Target: a minimum direct gap of 1.70 eV, within 0.10 eV, among 14 crystals that contain sulfur. Each candidate is calculated in turn with PBEsol+D3(BJ) in GPAW 26.7.0. A separate PBEsol relaxation preceded these calculations.

Listed below is the mean atomic mass of each candidate, known beforehand.

```
candidate         mean atomic mass (u)
Be4SeS3 (P-43m)                   26.4
Ga2CdS4 (I-4)                     54.3
CaSO4 (I4_1/a)                    22.7
Zn3SeS2 (I-4m2)                   56.5
Al4SeS3 (Pm)                      35.4
ZnCdSeS (R3m)                     72.2
In4SeS3 (Pm)                      79.3
AlHS2 (Pnma)                      23.0
GeS2 (I-42d)                      45.6
AlGa2InS6 (Cm)                    47.4
Zn10TeSe8S (Cm)                   72.3
CsS3Cl (R3m)                      52.9
MgZn2CdS4 (P3m1)                  49.5
AgHS (Pmc2_1)                     47.0
```

Among crystals that contain sulfur, a higher mean atomic mass has mostly gone with a smaller minimum direct gap in earlier results. The choice is guided by this.

For ZnCdSeS, taken first, the minimum direct gap is 1.06 eV. To bring the result up, Zn3SeS2 is calculated next, with a lower mean atomic mass of 56.5 u. It gives 1.70 eV. This crystal is the one sought, and the search ends.